Search over biaxial strain in the (010) plane for a target density of states near the Fermi level in ZrPtSi2 (Pmn2_1)

The question here is at which biaxial strain in the (010) plane the density of states near the Fermi level of ZrPtSi2 (Pmn2_1) reaches 0.285 states/eV per atom, within 0.005 states/eV per atom. We answer it with calculations using vdW-DF-cx in SIESTA 5.4.2. The atomic positions and cell shapes were taken from a prior relaxation with PBE. Calculations are available only at the following settings: -2.4, -1.2, 0, +1.2 and +2.4 %.

The first run, at -2.4 %, gives 0.245 states/eV per atom. With the first run at the edge of the range and its value too low, there is just one direction left. We continue with -1.2 % and obtain 0.255 states/eV per atom. Drawing a straight line through the last two results, we expect the target at about +2.4 %. The run at +2.4 %, the nearest setting we can use, gives 0.332 states/eV per atom. A straight line through the last two runs reaches the target at about +0.2 %. The nearest setting available is 0 %, which gives 0.273 states/eV per atom. Since the results at 0 % and +2.4 % bracket the target, we try +1.2 %, which lies between them, and get 0.300 states/eV per atom. The closest result is 0.273 states/eV per atom, obtained with 0 %. That setting and its neighbour form the pair 0 % and +1.2 %, whose results bracket 0.285 states/eV per atom without either falling within the tolerance. A straight line between them meets the target at approximately +0.5 %.

The following table gathers the runs discussed above and keeps the order in which they were made.

| strain (%) | DOS within 0.2 eV of the Fermi level (states/eV per atom) |
|---|---|
| -2.4 | 0.245 |
| -1.2 | 0.255 |
| 2.4 | 0.332 |
| 0 | 0.273 |
| 1.2 | 0.300 |